I want to find which of 14 crystals of space group R3 has a minimum optical phonon frequency of 151.63 cm⁻¹, within 4.00 cm⁻¹. I calculate the minimum optical phonon frequency for one candidate at a time with PBEsol in VASP 6.6.1.

Listing the volume per atom of each candidate, taken from calculations done before:

\begin{tabular}{lr}
\hline
candidate & volume per atom (Å³) \\
\hline
TaWMoN3 & 10.22 \\
ZnGeBi2O6 & 12.20 \\
ScAl2InS6 & 19.11 \\
ZnSiBi2O6 & 11.43 \\
ZnCdSi2O6 & 9.81 \\
Y3AlO6 & 12.46 \\
Al2GaInSe6 & 21.82 \\
HfZn2SnO6 & 11.38 \\
ScAl2GaO6 & 9.48 \\
ZnSnBi2O6 & 13.38 \\
AlGa4InP6 & 20.95 \\
AlGa5N6 & 11.21 \\
Al2Te3 & 30.95 \\
LiAlSn2O6 & 10.61 \\
\hline
\end{tabular}

I go by a trend among crystals of space group R3: a larger volume per atom usually comes with a lower minimum optical phonon frequency.

First run: Al2Te3, with a minimum optical phonon frequency of 33.75 cm⁻¹. Too low. I moved to ZnSnBi2O6, whose volume per atom is smaller (13.38 Å³), and got 85.87 cm⁻¹. That falls short, so I went to a smaller volume per atom with ScAl2GaO6 (9.48 Å³): 193.29 cm⁻¹. A straight line through the last two results puts the target at a volume per atom of about 10.99 Å³. Among those left, AlGa5N6 comes nearest (11.21 Å³), and it gives 144.35 cm⁻¹. The last two results point, along a straight line, to a volume per atom near 10.95 Å³. I ran LiAlSn2O6, whose volume per atom is 10.61 Å³, and got 151.07 cm⁻¹. Good enough: this crystal meets the target, and it took five runs.